**Finding the strain along [001] under uniaxial stress that gives W2C (Pbcn) a chosen transverse strain**

At what strain along [001] under uniaxial stress does the transverse strain of W2C (Pbcn) reach -0.454 %, within 0.050 %? We answer this with calculations using PBEsol in the unnamed plane-wave code. Only the following settings are available for runs: -1.6, -0.8, +0.8 and +1.6 %.

Starting at +0.8 %, we find -0.235 %.

Because a crystal that is stretched in one direction usually shrinks across it, a result that is too high points toward +1.6 %. Running at +1.6 %, we obtain -0.463 %. That is within the tolerance, and the search is complete.